For FeCoPt2B4 (Pm), the task is to find the biaxial strain in the (100) plane at which the strain normal to the plane comes to -0.686 %, give or take 0.100 %. The runs were done with LDA in the unnamed plane-wave code. One thing to be aware of is that the setting cannot be varied freely. Runs are possible at -1.6, -0.8, +0.8 and +1.6 % and at no other values.

A first run at +1.6 % gives -1.353 %. The current result is too low, and a crystal that is stretched in a plane usually gets thinner across it. Putting those two together, the next setting to try was +0.8 %. It gave -0.698 %. That is within the tolerance, so the search stops here.